Which biaxial strain in the (001) plane brings the strain normal to the plane of NaAlSi2O6 (C2/c) to -0.553 %, within 0.070 %? Calculations with PBE in VASP 6.6.1 can answer this. Runs are possible at -1.5, -0.75, +0.75 and +1.5 % and at no other settings.

At +1.5 %, the calculation gives -0.743 %. At this point the result is too low. It is known that a crystal that is stretched in a plane usually gets thinner across it, so the search moves to +0.75 %. This gives -0.380 %. The target of -0.553 % falls between the results obtained at the neighbouring settings +0.75 % and +1.5 %. Neither is within the tolerance, so no setting is found. The closest result is the one for +0.75 %, namely -0.380 %. A linear estimate between the two points gives about +1.11 %.